Exercise: search 9 crystals that contain germanium for a bulk modulus of 155 GPa. The tolerance is 5 GPa. We calculate one candidate at a time with PET-MAD-S 1.6 in UPET.

Earlier calculations provide one number per candidate, the volume per atom. The table shows them.

<table>
<tr><th>candidate</th><th>structure</th><th>volume per atom (Å³)</th></tr>
<tr><td>Si4GeSn</td><td>Imm2</td><td>22.80</td></tr>
<tr><td>Si2GeSn</td><td>P31m</td><td>24.20</td></tr>
<tr><td>Si4GePb</td><td>P3m1</td><td>23.71</td></tr>
<tr><td>NaTlGeF6</td><td>F-43m</td><td>15.71</td></tr>
<tr><td>WGeO4</td><td>Cmmm</td><td>10.20</td></tr>
<tr><td>PdPt3Si3Ge</td><td>Pm</td><td>15.36</td></tr>
<tr><td>PdPtGe2</td><td>Pmn2_1</td><td>16.28</td></tr>
<tr><td>Ge3SeS2</td><td>P-3m1</td><td>20.73</td></tr>
<tr><td>Hf3Ge3N8</td><td>Imm2</td><td>11.81</td></tr>
</table>

Among crystals that contain germanium, a larger volume per atom mostly goes with a lower bulk modulus. This is known from earlier results. It helps us choose the next candidate.

We start with Si4GePb. The calculation gives 66 GPa. This is too low. So we choose a crystal with a smaller volume per atom: PdPtGe2, with 16.28 Å³. It gives 130 GPa. A linear estimate from the last two results suggests a volume per atom of about 13.38 Å³. Among those left, Hf3Ge3N8 is nearest, at 11.81 Å³. Its result is 182 GPa. From the last two points, a straight line predicts a volume per atom of roughly 14.13 Å³. The nearest remaining crystal is PdPt3Si3Ge, with 15.36 Å³. It yields 157 GPa. The result agrees with the target 155 GPa within the tolerance. The search ends with this crystal after four runs.